The band gap of MgZnO2 (R-3m) as a function of strain along [0001] under uniaxial stress

This section determines the strain along [0001] under uniaxial stress at which the band gap of MgZnO2 (R-3m) reaches 2.14 eV, within 0.01 eV. The answer is obtained from PBE+D3(BJ) calculations in GPAW 26.7.0. Before these calculations, all structures were relaxed with PBE. The available runs are restricted to the settings 0, +1.5, +3 and +4.5 %.

The search starts at +1.5 %, where the result is 2.34 eV. The value is too high, but one run alone does not indicate the direction of change, so a second run follows at 0 %, giving 2.43 eV.

A straight line through the last two runs reaches the target at about +4.8 %. The nearest available setting is +4.5 %, which gives 2.14 eV. With this result the target of 2.14 eV is met within the tolerance, and the search ends.